**On the strain along [0001] under uniaxial stress required for a given volume per atom in AlN (wurtzite)**

This page records a search for the strain along [0001] under uniaxial stress that brings the volume per atom of AlN (wurtzite) to 10.588 Å³ (tolerance 0.010 Å³), using PBEsol as implemented in Quantum ESPRESSO 7.5. Only the following settings can be computed: -2, -1, 0, +1 and +2 %.

A first calculation at 0 % gives a value of 10.452 Å³. So far the value is too low. It is known that stretching a crystal usually gives it more volume. The search therefore continues with +2 %, and the result is 10.581 Å³. This agrees with the target of 10.588 Å³ within the tolerance, and the search ends after two runs.